The aim is to identify, among 12 crystals that contain tin, one whose band gap equals 0.45 eV within 0.10 eV. Each candidate is calculated separately in the unnamed code using r2SCAN. The mean atomic mass of each candidate is already known and is listed below.

| candidate | mean atomic mass (u) |
|---|---|
| SnSb (R-3m) | 120.23 |
| ZrSnTe (P4/nmm) | 112.51 |
| SnO2 (Pa-3) | 50.24 |
| SnS (Cmcm) | 75.38 |
| Sn3O2 (P-3m1) | 77.63 |
| Sr3Sn2O7 (Cmcm) | 51.02 |
| ZnSnSb2 (I-42d) | 106.90 |
| SnSe (Fm-3m) | 98.84 |
| SnSe2 (rutile) | 92.22 |
| SnO2 (Pbcn) | 50.24 |
| SnTe (zinc blende) | 123.16 |
| SnO2 (I-42d) | 50.24 |

Earlier results for crystals that contain tin show that those with a higher mean atomic mass mostly have a smaller band gap. This trend guides the choice of the next candidate.

For the first candidate, SnSe2, the calculation yields 0.00 eV. This lies below the target. With its lower mean atomic mass of 77.63 u, Sn3O2 is calculated next and gives 0.00 eV. With the value too low, SnS is chosen next for its lower mean atomic mass of 75.38 u. The calculation returns 0.48 eV. With this result inside the tolerance, the crystal sought has been found after three runs.